Among 8 crystals of space group I-4m2 that contain sulfur, the search looks for an elastic constant C44 of 13.29 GPa, within 0.70 GPa. Each candidate receives its own calculation with SevenNet-0 in SevenNet.

For each candidate, the formation energy is already known from earlier calculations:

| candidate | formation energy (eV/atom) |
|---|---|
| Mg3Se2S | -1.30 |
| Cd5TeSe2S2 | -0.59 |
| Hg3Se2S | -0.18 |
| Zn4CdS5 | -0.77 |
| Cd5S4O | -0.69 |
| Cd3Se2S | -0.63 |
| Be4CdS5 | -0.93 |
| Zn3Se2S | -0.74 |

Among crystals of space group I-4m2 that contain sulfur, a higher formation energy mostly goes with a lower elastic constant C44, according to earlier results. The search uses this to choose candidates. The first result, for Cd5TeSe2S2, is 16.85 GPa. The result exceeds the target. The search moves to a higher formation energy and takes Hg3Se2S (-0.18 eV/atom), which gives 13.46 GPa. This crystal meets the target of 13.29 GPa, so no further candidate follows.